Calculations with PET-OMAD-S in UPET were used to find the biaxial strain in the (110) plane that brings the in-plane stress of Sr2SnO4 (I4/mmm) to 1.5 GPa within 0.4 GPa. The computed settings are restricted to -1.6, -0.8, +0.8 and +1.6 %.

A first run was made at -1.6 %. It gives -3.8 GPa.

It is known that more stretching needs more tensile stress. As the value so far is too low, the next run used +0.8 % and yielded 1.7 GPa.

This meets the target within the tolerance, so the search terminates.